This search looks for the strain along [100] under uniaxial stress that gives W3MoC4 (Amm2) a density of 13.641 g/cm³ ± 0.009 g/cm³. The runs are made with PBE in Quantum ESPRESSO. Runs are possible only at 0, +0.75, +1.5 and +2.25 %.

At 0 %, the first calculation gives 13.754 g/cm³. So far the value is too high. It is known that stretching a crystal usually lowers its density. This points to +1.5 % as the next setting. The result is 13.636 g/cm³. This lies within the tolerance. The search ends after two runs.